For ZnSnP2 (I-42d), we look for the share of Sn replaced by Si that gives a mean nearest-neighbour distance of 2.315 Å within 0.006 Å, using PBEsol calculations in VASP. Runs are possible only at 0, 25, 50, 75 and 100 %, and the search therefore stays within this set.

At 25 %, the first calculation yields 2.351 Å. We are above the target and do not yet know the direction, so we probe 75 %. The result is 2.290 Å. A straight line through the two latest runs points to about 55 %. The closest available setting, 50 %, returns 2.317 Å. With this result inside the tolerance around the target of 2.315 Å, the search concludes after three runs.